The surface energy of ZnGeO3 (R-3) should come to 1.447 J/m², give or take 0.005 J/m². We vary the thickness of a film with (10-11) faces and compute the surface energy with PBEsol in the unnamed code. The available settings are 4.1, 8.2, 12.4 and 16.5 Å. No other settings can be run.

A first calculation at 4.1 Å returns 0.776 J/m².

The first run used an end setting and gave a value that was too low. Only settings on one side remain. The next is 8.2 Å, which gives 1.427 J/m².

The value moved toward the target but stopped short. At 12.4 Å, further on, it is 1.432 J/m².

That is closer, but not there yet. Going further, to 16.5 Å, gives 1.445 J/m².

That is close enough to 1.447 J/m². The search stops after four runs.